Which of the crystals of three elements has the effective hole mass we need

Goal: find, among 11 crystals of three elements, a crystal whose effective hole mass is 1.60 mₑ give or take 0.06 mₑ. Method: SCAN, code: VASP, one crystal per run.

For each candidate, the minimum direct gap is known from earlier calculations and is given in the following table.

| candidate | minimum direct gap (eV) |
|---|---|
| KPbBr3 (Pnma) | 3.69 |
| KAgCl2 (P-3m1) | 3.21 |
| Al3BN4 (Cm) | 4.53 |
| B5As2P3 (R3m) | 2.96 |
| Al2InSb3 (I-4m2) | 1.02 |
| YAlN2 (R-3m) | 2.51 |
| Ga2CdS4 (spinel) | 2.14 |
| ScAlN2 (P4/mmm) | 1.12 |
| SnSiO4 (Pmn2_1) | 2.81 |
| Cs2PtCl6 (Fm-3m) | 2.42 |
| AlInP2 (P3m1) | 2.03 |

Among crystals of three elements, a larger minimum direct gap mostly goes with a larger effective hole mass, according to earlier results. This tells us where to look first.

1. Our first calculation is for Ga2CdS4: 0.69 mₑ.
2. Too low. The next candidate is B5As2P3, with a larger minimum direct gap of 2.96 eV, and it gives 0.28 mₑ.
3. This goes against our rule of thumb: B5As2P3 took us away from the target. So the minimum direct gap is only a rough guide, and the search goes on. Since we fell short, we look for a larger minimum direct gap. KPbBr3, at 3.69 eV, gives 1.85 mₑ.
4. From the two latest results, a straight line gives a minimum direct gap of roughly 3.57 eV. Among those left, KAgCl2 is nearest with 3.21 eV, and its result is 1.58 mₑ.

Target reached: KAgCl2 comes out at 1.58 mₑ, close enough to 1.60 mₑ.